Locating the strain along [010] under uniaxial stress at which Si2Ge3Sn (Imm2) reaches a set mean nearest-neighbour distance

At which strain along [010] under uniaxial stress does the mean nearest-neighbour distance of Si2Ge3Sn (Imm2) reach 2.4617 Å, within 0.0008 Å? We answer this with GFN1-xTB calculations in tblite. Calculations can be done at -3, -2, -1 and 0 % only, which sets the resolution of the answer.

The search begins at 0 %, which gives 2.4677 Å. Setting -2 % is tried next and gives 2.4568 Å. The choice follows from the last result being too high, since stretching a crystal usually moves its atoms apart. The straight line through the last two results meets the target at roughly -1.1 %. Running at the nearest setting, -1 %, gives 2.4621 Å. This is within the tolerance, so the search stops here.